Calculations with PBE, run in VASP, are used here to find the strain along [001] under uniaxial stress that brings the mean nearest-neighbour distance of Ti3Sb (Pm-3n) to 2.6633 Å within 0.0020 Å. Runs are possible at -2.4, -1.6, -0.8 and 0 %, and at no other settings.

To begin with, a calculation at -2.4 % yields 2.6502 Å. It is well established that stretching a crystal usually moves its atoms apart. Given that the current value is too low, -0.8 % is the natural next choice, and it yields 2.6739 Å. By a linear estimate from the last two runs, the target lies near -1.52 %. The run at -1.6 %, the nearest setting available, gives 2.6620 Å. With that, the target of 2.6633 Å is met within the tolerance after three runs.